Among 12 crystals that contain zirconium, the search looks for an elastic constant C44 of 28 GPa, within 3 GPa. Each candidate is calculated in turn with optB88-vdW in CP2K.

For each candidate, the volume per atom from earlier calculations is as follows.

| candidate | structure | volume per atom (Å³) |
|---|---|---|
| BaZrS3 | P3m1 | 25.95 |
| ZrWTe2S2 | P-6m2 | 23.48 |
| PbZrO3 | cubic perovskite | 14.68 |
| ZrSiTe | P4/nmm | 23.19 |
| Ba2ZrO4 | I4/mmm | 17.41 |
| Zr2Pd | I4/mmm | 20.29 |
| ZrPdSn | half-Heusler | 22.12 |
| ZrTiS4 | P-3m1 | 21.12 |
| ZrHfCN | P3m1 | 12.30 |
| ZrZn | CsCl type | 18.73 |
| ZrSe2 | CdI2 type | 26.14 |
| ZrSiS | P4/nmm | 17.19 |

Among crystals that contain zirconium, a larger volume per atom has mostly gone with a lower elastic constant C44 in earlier results, and the choice follows this.

For ZrHfCN, the first candidate, the result is 114 GPa. The result exceeds the target, so the search moves to a larger volume per atom: ZrWTe2S2 (23.48 Å³) yields 11 GPa. Joining the last two results by a straight line points to a volume per atom of about 21.63 Å³. Among the rest, ZrPdSn, at 22.12 Å³, is closest. Its result is 59 GPa. On a straight line through the last two points, the target lies near a volume per atom of 23.00 Å³. ZrSiTe (23.19 Å³) is nearest and yields 27 GPa. This crystal is the one looked for, found after four runs.